### Finding the pressure that gives Ga2O3 (R-3c) a target transverse speed of sound

For Ga2O3 (R-3c), I need the pressure that brings the transverse speed of sound to 3.86 km/s, within 0.01 km/s. The runs use PBEsol in VASP. My choice is limited to 0, 3, 6 and 12 GPa.

The first run, at 12 GPa, gives 4.01 km/s. I started at one end of the available settings and the value was too high. Every remaining setting lies on one side. With 6 GPa the value is 3.94 km/s.

A straight line through the last two runs reaches the target at about −0.9 GPa. The nearest setting available is 0 GPa, which gives 3.85 km/s. That meets the target of 3.86 km/s, and I end the search.